At which biaxial strain in the (001) plane does the density of AlCo (CsCl type) reach 6.179 g/cm³, to within 0.010 g/cm³? We answer this with PBE calculations in GPAW 26.7.0. Runs are possible only at the following settings: -2, -1, 0, +1 and +2 %.

The search begins with a run at 0 %, which gives 6.118 g/cm³. The current result is too low. We know that stretching a crystal usually lowers its density, so we move to -2 %, and the value there is 6.232 g/cm³.

A linear estimate from the last two runs puts the target near -1.1 %. We run at -1 %, the closest setting available, and get 6.183 g/cm³. This result is close enough to 6.179 g/cm³, so we stop here.